### Tuning the transverse strain of AuPt (WC type) through the strain along [0001] under uniaxial stress

Using VASP at the r2SCAN level, I search for the strain along [0001] under uniaxial stress that brings the transverse strain of AuPt (WC type) to -0.28 %, with a tolerance of 0.03 %. I could only run calculations at -1, -0.5, +0.5 and +1 %, so the answer is restricted to these settings.

I start at +0.5 % and obtain -0.15 %. At this point my result was too high. It is known that a crystal that is stretched in one direction usually shrinks across it, so the next setting I chose was +1 %, and it yielded -0.29 %. This matches the target of -0.28 % within the tolerance, so I stopped the search after two runs.